### Searching among crystals that contain hydrogen for a target minimum direct gap

Which of 11 crystals that contain hydrogen has a minimum direct gap of 3.235 eV, within 0.100 eV? The minimum direct gap is calculated for one candidate at a time, with PBEsol in Quantum ESPRESSO 7.5. Each candidate's mean atomic mass is available beforehand and is shown in the table.

```
candidate  structure  mean atomic mass (u)
RbAuH2S2          Pm                 58.10
Mg2RuH6        Fm-3m                 17.30
CaH12I2O6       P321                 19.14
TiCdH2O4          Pm                 28.29
Li2TeH2O          Pm                 26.58
KInH2O2           C2                 31.32
CdH2          rutile                 38.14
GaHO2         Pmn2_1                 25.68
NaAuH2S2          Pm                 47.68
NaBH4           Cmcm                  6.31
BaHCl       P6_3/mmc                 57.93
```

For crystals that contain hydrogen, earlier results indicate that a higher mean atomic mass mostly goes with a smaller minimum direct gap, and the choice of candidates is guided by this.

We begin with NaBH4, which gives 6.327 eV. The result exceeds the target. The next candidate therefore has a higher mean atomic mass: CdH2 (38.14 u), which gives 1.715 eV. According to a straight line through the last two points, the target lies at a mean atomic mass of about 27.65 u. The remaining candidate closest to this is TiCdH2O4 (28.29 u), giving 2.591 eV. The last two results indicate, by a linear estimate, a mean atomic mass of roughly 21.05 u. Among those left, CaH12I2O6 with 19.14 u is nearest, and its result is 3.310 eV. The result falls within the tolerance, and the search among the crystals stops here after four runs.